We search among 12 crystals of three elements for one with a band gap of 2.544 eV within 0.200 eV, computing one candidate after the other with HSE03 in the unnamed plane-wave code. Before these calculations, PBEsol relaxes the crystal structures. We start from the known mean atomic mass of all candidates:

| candidate | mean atomic mass (u) |
|---|---|
| VAsBr (Cmmm) | 68.59 |
| HfSeO (half-Heusler) | 91.15 |
| Ge3CO8 (C2) | 29.82 |
| TbNiSb (half-Heusler) | 113.13 |
| Cr3CuN (Pm-3m) | 46.71 |
| Sn3CO8 (C2) | 41.34 |
| HoNiSb (half-Heusler) | 115.13 |
| Mn3AgN (P-4m2) | 57.34 |
| AlBiO3 (R-3) | 56.79 |
| BaZrS3 (P6_3/mmc) | 64.95 |
| TiSiO4 (Cmmm) | 23.32 |
| Al2InAs3 (I-4m2) | 65.59 |

Earlier results on crystals of three elements guide the search. In that group, crystals whose mean atomic mass is higher mostly have a smaller band gap. We start with HoNiSb, which gives 0.000 eV. The value lies below the target, so the next candidate has a lower mean atomic mass: Al2InAs3 at 65.59 u, giving 1.737 eV. Fitting a straight line to the last two results places the target at a mean atomic mass of about 42.57 u. Sn3CO8, at 41.34 u, is the closest of those left, and its result is 2.545 eV. With this the target 2.544 eV is reached, and this crystal is our answer. The search uses three runs.